This search looks for the biaxial strain in the (001) plane that brings the band gap of ZrHfO4 (P-4m2) to 4.058 eV, to within 0.020 eV, using LDA calculations in GPAW. Runs are available only at the following settings: 0, +0.8, +1.6 and +2.4 %.

A first calculation at 0 % gives 4.212 eV.

With the first run at an end of the range and its value too high, only one direction is left to explore. The workflow continues with +1.6 %: 3.887 eV.

From the last two runs, a linear estimate places the target at about +0.76 %. At +0.8 %, the nearest setting available, the result is 4.061 eV.

The result matches the target 4.058 eV within the tolerance, so no further runs are needed.